# Selecting from crystals of space group R3 by band gap

Which of 9 crystals of space group R3 has a band gap of 3.775 eV, within 0.100 eV? We compute the band gap one candidate at a time with r2SCAN+D3(BJ) in the unnamed plane-wave code. The formation energy of each candidate is known from earlier calculations and listed below.

```
candidate,formation energy (eV/atom)
Na2TaNbO6,-2.8220
Pt3TeSe5,-0.4307
Zr3SeS5,-1.8307
Cd6Se5S,-0.7524
Sc3GaIn2N6,-1.1205
Al3GaIn4S12,-0.9752
Hf3SeS5,-1.8349
YAl3O6,-3.4157
Zn2SiSnO6,-2.0531
```

Earlier results show that, for crystals of space group R3, the band gap is mostly smaller when the formation energy is higher. This guides which candidate comes next.

1. First up is Zr3SeS5: 1.072 eV.
2. Since the value is too low, we pick YAl3O6 with its lower formation energy (-3.4157 eV/atom) and obtain 5.937 eV.
3. The last two results, joined by a straight line, suggest a formation energy of roughly -2.7113 eV/atom. The remaining candidate nearest to it, Na2TaNbO6 at -2.8220 eV/atom, yields 4.801 eV.
4. A linear estimate from the last two results points to a formation energy near -2.2858 eV/atom, so we take Zn2SiSnO6 (-2.0531 eV/atom), the nearest remaining, and get 3.188 eV.

No untried candidate has a formation energy between -2.8220 eV/atom and -2.0531 eV/atom, the range indicated by the results and the search rule. The search therefore ends after four runs without a match, with Zn2SiSnO6 closest at 3.188 eV.